I want to find which of the 14 films that contain gallium reaches a minimum direct gap of 1.33 eV, within 0.09 eV. To answer this I calculate one candidate at a time with r2SCAN in VASP.

Earlier calculations give the mean nearest-neighbour distance for each candidate, as follows.

| candidate | crystal structure | film | mean nearest-neighbour distance (Å) |
|---|---|---|---|
| GaAgO2(11-20) | R-3m | 7.5 Å | 1.9526 |
| GaBP2(11-20) | R3m | 3.5 Å | 1.9751 |
| Ga2SbAs(11-20) | P3m1 | 6.2 Å | 2.4880 |
| Ga3In2SbAs4(100) | I-4m2 | 4.2 Å | 2.4747 |
| ScAl2GaO6(10-10) | P-3m1 | 10.9 Å | 1.8732 |
| Al4GaSb2As3(11-20) | R3m | 4.2 Å | 2.4423 |
| AlGa2Sb2As(100) | Imm2 | 8.6 Å | 2.5488 |
| Ga3In2Sb5(100) | Imm2 | 4.4 Å | 2.6537 |
| Ga3Sb2As(010) | Imm2 | 6.3 Å | 2.5354 |
| Ga2In2SbAs3(010) | Cm | 6.3 Å | 2.5341 |
| Ga2O3(0001) | R-3c | 11.2 Å | 1.8870 |
| Ga6SbAs5(10-10) | P31m | 6.1 Å | 2.4446 |
| Ga2GeS(110) | I-42d | 15.8 Å | 2.4048 |
| Ga2In3P5(100) | C2 | 18.0 Å | 2.4220 |

Earlier results for films that contain gallium show that those with a larger mean nearest-neighbour distance mostly have a smaller minimum direct gap. This relation guides the choice among the candidates.

1. First run: Ga3Sb2As(010), giving 0.78 eV.
2. Below the target, so next comes Ga2GeS(110), whose mean nearest-neighbour distance is smaller at 2.4048 Å. It gives 1.28 eV.

This is the crystal I was looking for, so the search ends here.